Among 10 crystals of space group P3m1 that contain sulfur, we look for a volume per atom of 23.87 Å³, within 0.40 Å³. Calculations with PBEsol in VASP test the candidates one after another.

For every candidate, the mean atomic mass is known in advance:

```
candidate	mean atomic mass (u)
Mg3Cd5SeS7	58.6
Zn5HgSe2S4	67.8
HgSnPbS3	103.8
ReWTeS9	65.5
CdCu2HgS4	71.0
MnHgSeS	91.6
Hg6Te2Se3S	144.0
Cd4Pb2Se3S3	99.8
ScAgSO	50.2
MgCd2S3	57.6
```

A rule from earlier results applies to crystals of space group P3m1 that contain sulfur. Those with a higher mean atomic mass mostly have a larger volume per atom. So the mean atomic mass guides the choice.

We start with ReWTeS9. The result is 28.64 Å³.

Above target, so the search turns to a lower mean atomic mass. ScAgSO has 50.2 u and gives 17.44 Å³.

Draw a straight line through the last two results. It reaches the target near a mean atomic mass of 59.0 u. The closest remaining candidate is Mg3Cd5SeS7 (58.6 u), which gives 24.37 Å³.

A straight line through the last two results puts the target at a mean atomic mass of about 58.0 u. Of those left, MgCd2S3 comes nearest, at 57.6 u. It gives 24.03 Å³.

This is within the tolerance. It is the crystal we were looking for.